Question for this entry: at which biaxial strain in the (010) plane does the volume per atom of BC2N (P222_1) come to 5.68 Å³ (within 0.01 Å³)? I answer it with PBE runs in the unnamed plane-wave code. For this, I am restricted to runs at -2.4, -1.6, -0.8 and 0 %.

I started at −1.6 % and got 5.76 Å³. So far the result is too high. I know that stretching a crystal usually gives it more volume, so the next setting to try was −2.4 %. It gave 5.68 Å³. Close enough to 5.68 Å³. Search done.